# Density of CuSbF4 (Cmmm) as a function of pressure

Using PBEsol in VASP 6.6.1, runs at several settings of the pressure are made until the density of CuSbF4 (Cmmm) lies within 0.03 g/cm³ of 5.08 g/cm³. Calculations are available only at 0, 2, 4, 6 and 8 GPa.

The first run, at 0 GPa, gives 4.94 g/cm³. The value so far is too low. Since pressure raises the density, the next setting is 4 GPa, which gives 5.22 g/cm³. A straight line through the two latest runs meets the target at roughly 2.0 GPa. The next run is therefore at 2 GPa, the nearest available setting, giving 5.09 g/cm³. This run is within the tolerance, and the search concludes after three runs.